The aim is to determine at which biaxial strain in the (0001) plane the minimum optical phonon frequency of WMo2 (CdI2 type) reaches 176 cm⁻¹, within 1 cm⁻¹. This is addressed with calculations at the r2SCAN level in VASP 6.6.1. Calculations are available only at -1, -0.5, 0, +0.5 and +1 %.

The search begins at 0 %, where the result is 182 cm⁻¹. Since the result exceeds the target and the direction of the dependence is not yet known, a further run follows at +1 %. The result there is 176 cm⁻¹. The value is thus close enough to the target of 176 cm⁻¹, and the search concludes.